Target: mean nearest-neighbour distance of 2.8170 Å for Al (fcc), within 0.0003 Å. Setting to vary: thickness of a film with (110) faces. Calculations with EAM in LAMMPS. We can compute at 5.7, 7.1, 8.5 and 9.9 Å and at no other settings.

First calculation at 5.7 Å gives 2.8025 Å. Too low at the first run, which sat at the edge of the settings. So we can only go one way. The next run uses 7.1 Å. Result: 2.8085 Å. Step helped, but too small. Continued to 8.5 Å. Value: 2.8163 Å. Right direction, not far enough. Next: 9.9 Å. It gives 2.8171 Å. This meets the target of 2.8170 Å. Done after four runs.